A crystal with the wanted effective hole mass among crystals that contain aluminium

Goal: find a crystal among 10 crystals that contain aluminium with an effective hole mass of 0.234 mₑ ± 0.030 mₑ. Each candidate gets its own WC run in SIESTA.

For each candidate, the band gap from earlier calculations is as follows.

| candidate | structure | band gap (eV) |
|---|---|---|
| Al5AsP4 | Imm2 | 1.30 |
| Al2Ga3InP6 | P3m1 | 0.95 |
| AlGaAu2S4 | I-4 | 0.49 |
| Li3AlGa2SO5 | P1 | 2.94 |
| Al7Sb2As2P3 | R3m | 0.31 |
| Al3Ga3As2P4 | Cm | 1.31 |
| AlGa3Ag4O8 | R-3m | 0.81 |
| Lu2ScAlO6 | C2/m | 3.80 |
| Al3InP4 | R3m | 1.06 |
| ScAlGaInS6 | R3 | 1.38 |

Past results on crystals that contain aluminium point one way. A larger band gap usually comes with a larger effective hole mass, and that helps decide what to try.

Starting with ScAlGaInS6, the calculated effective hole mass is 1.074 mₑ. Too high. Going to a smaller band gap, I picked Al7Sb2As2P3 (0.31 eV), which gives 0.262 mₑ. That matches the target of 0.234 mₑ, and the search is done after two runs.